### Reaching a target static permittivity in Li3Sb (P6_3/mmc) by varying the biaxial strain in the (0001) plane

Which biaxial strain in the (0001) plane gives Li3Sb (P6_3/mmc) a static permittivity of 13.1, within 0.1? We find out by calculation with PBEsol in VASP 6.6.1. Runs are available only at 0, +1.2, +2.4 and +3.6 %.

The first run, at 0 %, gives 12.3. The search starts at the edge of the range of settings. That first value is already too low. So every remaining candidate lies on one side. Next comes +2.4 %. The result is 13.1. The target was 13.1. This result lies within the tolerance, so we stop after two runs.